The question here is at which biaxial strain in the (100) plane the volume per atom of CdP2 (Pna2_1) reaches 24.000 Å³, within 0.040 Å³. We answer it with HSE06 calculations in VASP 6.6.1. The available settings are limited to -1, 0, +1 and +2 %.

Our first try is at 0 %, which gives 23.428 Å³. Our current value is too low, and stretching a crystal usually gives it more volume. The search therefore moves to +1 %, which gives 23.704 Å³.

A linear estimate from the last two runs points to about +2.1 %. The nearest setting we can use is +2 %, and it gives 23.982 Å³. The result is close enough to the target, so we are done after three runs.